# Looking through crystals that contain selenium for a suitable elastic constant C33

The task is to find which of 11 crystals that contain selenium comes to an elastic constant C33 of 113.4 GPa, allowing 2.0 GPa. The candidates are calculated with MACE-MPA-0 in MACE 0.3.16, one at a time. Earlier calculations give the volume per atom for every candidate, as shown in the following table.

```
candidate     structure  volume per atom (Å³)
MgZnSe2             R3m                25.473
YCuSeO              R3m                18.265
Mg3Te2Se          P-3m1                24.633
MgPb6Se7           R-3m                28.811
MgZnCd2Se2S2       P3m1                25.889
AlAuSe2           P-3m1                20.671
Mg3Te2Se           P3m1                31.791
Zr2HfSe6         I4/mmm                23.684
ZrHgSeO2         P4/mmm                19.332
Mg6ZnSe7           R-3m                20.607
DyTlTeSe            R3m                32.541
```

Earlier results for crystals that contain selenium show that those with a larger volume per atom mostly have a lower value of the elastic constant C33. This was used to guide the choice of candidates.

The search starts with MgZnSe2, which gives 92.2 GPa. The value is too low. The next choice is therefore AlAuSe2, which has a smaller volume per atom of 20.671 Å³, and its result is 115.5 GPa. This is too high, so the next candidate has a larger volume per atom: Zr2HfSe6, with 23.684 Å³. It gives 113.0 GPa. The result is within the tolerance, which means this crystal is the answer, found after three runs.